We look among 10 crystals that contain boron for one whose band gap is 4.8 eV, to within 0.1 eV. Each candidate is calculated separately with BLYP in VASP.

Each candidate with its mean atomic mass, which we already have:

```
candidate,structure,mean atomic mass (u)
BN,zinc blende,12
BAs,zinc blende,43
B2AsP,P-4m2,32
Mg2B3,C2/m,16
VB,Cmcm,31
CuBC4N4,P-43m,18
AlB2Sb3,P3m1,69
MnB2,P6/mmm,26
TaB2,P6/mmm,68
BP,zinc blende,21
```

The choice is guided by earlier results for crystals that contain boron, in which a higher mean atomic mass mostly meant a smaller band gap.

1. The first run, for BP, gives 1.6 eV.
2. Too low. So next a crystal with a lower mean atomic mass: BN, whose mean atomic mass is 12 u. It gives 4.8 eV.

This is the crystal that was sought, with a value matching 4.8 eV.